## Searching among crystals that contain zinc for a crystal with a chosen Young's modulus

Target for this search: a Young's modulus of 59.8 GPa, within 0.8 GPa, among 10 crystals that contain zinc. Candidates are calculated in turn with Stillinger-Weber in LAMMPS.

Each candidate's volume per atom, taken from earlier calculations, appears in the following table.

| candidate | volume per atom (Å³) |
|---|---|
| Zn2Cd9HgS12 (Cm) | 24.0 |
| ZnHg6S7 (I-4m2) | 24.3 |
| Zn3Cd3Te5S (P3m1) | 29.5 |
| ZnHgSe2 (P3m1) | 25.3 |
| Zn5Hg3S8 (P3m1) | 21.7 |
| ZnHg3Te2SeS (Cm) | 28.4 |
| ZnHg3Se4 (P-43m) | 26.7 |
| Zn3HgS4 (P3m1) | 21.1 |
| Zn3CdTe4 (P3m1) | 29.7 |
| Zn2HgS3 (P6_3mc) | 21.5 |

For crystals that contain zinc, earlier results indicate that Young's modulus mostly falls where volume per atom is larger. The search uses this to pick candidates.

For the first candidate, Zn3HgS4, the Young's modulus comes out at 68.7 GPa. Since the result is too high, Zn2Cd9HgS12 is chosen next for its larger volume per atom of 24.0 Å³, and it gives 95.0 GPa. That is further from the target than before, so the volume per atom of Zn2Cd9HgS12 did not predict it well. The search continues. Since the result is above the target, Zn3CdTe4 is chosen next for its larger volume per atom of 29.7 Å³. Its result is 54.2 GPa. From the last two results, a straight line points to a volume per atom of about 28.9 Å³. Closest to that is ZnHg3Te2SeS, with 28.4 Å³, which gives 48.9 GPa. The result for ZnHg3Te2SeS moved away from the target, against the rule of thumb, so volume per atom is not all that counts. The search goes on. Since the result is too low, ZnHgSe2 is chosen next for its smaller volume per atom of 25.3 Å³, and it gives 60.6 GPa. Here the result is within the tolerance around the target 59.8 GPa, so this is the crystal sought.